Using PBE+D3(BJ) in GPAW, we calculate the formation energy of 13 crystals that contain rhenium in sequence until one reaches −0.5439 eV/atom within 0.0300 eV/atom. Earlier calculations give the volume per atom of each candidate:

| candidate | structure | volume per atom (Å³) |
|---|---|---|
| ZrReMo2S8 | P3m1 | 18.21 |
| ReTeSe | P6_3mc | 21.02 |
| ReMo3SeS7 | P3m1 | 17.45 |
| NbReWMoS8 | Pmm2 | 17.18 |
| ReMoS4 | P-3m1 | 16.97 |
| ReWMo2Se8 | Pmm2 | 19.59 |
| ReMoTe2S2 | P3m1 | 19.89 |
| ReWMo2Se8 | P-6m2 | 19.53 |
| ReW3Se6S2 | Pm | 19.02 |
| Re2Se3S | P-3m1 | 18.23 |
| Ti2ReMoS8 | P3m1 | 17.68 |
| Re2Se3S | P3m1 | 18.29 |
| NbReS4 | P-3m1 | 17.90 |

For crystals that contain rhenium, a higher formation energy has mostly been found together with a larger volume per atom, and the selection relies on this. We start with Ti2ReMoS8, which gives −0.9930 eV/atom. The value is too low. Next comes ReWMo2Se8 (P-6m2), with a larger volume per atom of 19.53 Å³, giving −0.5052 eV/atom. To lower the result, the search moves to a smaller volume per atom with ReW3Se6S2 (19.02 Å³), which gives −0.5329 eV/atom. With the target of −0.5439 eV/atom met, this crystal is the one sought, found after three runs.